# Dependence of the mean nearest-neighbour distance of Sc2GeSe4 (single layer) on the biaxial strain in its plane

Calculations with r2SCAN+rVV10, performed in VASP, are used to find the biaxial strain in its plane at which Sc2GeSe4 (single layer) has a mean nearest-neighbour distance of 2.6290 Å, allowing a deviation of 0.0010 Å. Calculations are available only at the settings -1.5, -0.75, 0, +0.75 and +1.5 %.

At 0 %, the first calculation yields 2.6262 Å. The value so far is too low. Since stretching a crystal usually moves its atoms apart, the next run used +1.5 %, which gave 2.6400 Å. The target lies between the results at 0 % and +1.5 %, so the next run is made at +0.75 %, between the two. It gives 2.6329 Å. No setting satisfies the tolerance in this case. The results for 0 % and +0.75 %, which are neighbours among the available settings, bracket the target of 2.6290 Å without either coming close enough. The best of them is 0 %, with 2.6262 Å. On a straight line between the two results, the target corresponds to about +0.31 %.